### Screening tellurium-doped crystals for a chosen substitution energy

Which of these 10 tellurium-doped crystals has a substitution energy of 1.01 eV, within 0.10 eV? To answer that, the candidates were calculated one at a time with PET-OMAD-S in UPET.

Earlier calculations give the change in volume per atom for every candidate, listed here:

| candidate | crystal structure | defect | change in volume (%) |
|---|---|---|---|
| AlInSbP | R3m | Te-doped, cell of 28 atoms | 0.43 |
| Al4PN3 | P3m1 | Te-doped, cell of 32 atoms | 1.57 |
| MgSnAs2 | R3m | Te-doped, cell of 28 atoms | 2.00 |
| Zn2SeS | P-4m2 | Te-doped, cell of 32 atoms | 2.40 |
| AlGa2Sb2As | P3m1 | Te-doped, cell of 24 atoms | 0.33 |
| In3SbAs2 | Pm | Te-doped, cell of 24 atoms | 0.59 |
| Mg2Si2AsP3 | C2 | Te-doped, cell of 64 atoms | 0.74 |
| Ga2PN | P3m1 | Te-doped, cell of 36 atoms | 2.67 |
| AlIn4Sb2P3 | R3m | Te-doped, cell of 30 atoms | 0.40 |
| B4PN3 | Pmm2 | Te-doped, cell of 32 atoms | 4.40 |

A helpful pattern from earlier work on tellurium-doped crystals is that those with a larger change in volume per atom mostly have a higher substitution energy. We can use that to decide which candidate to try.

The first candidate is Te-doped Ga2PN, and its substitution energy comes out at 1.24 eV.

The value is too high. Going to a smaller change in volume per atom leads to Te-doped Zn2SeS at 2.40 %, which gives 1.02 eV.

This is close enough to the target of 1.01 eV, so the search ends here, after two runs.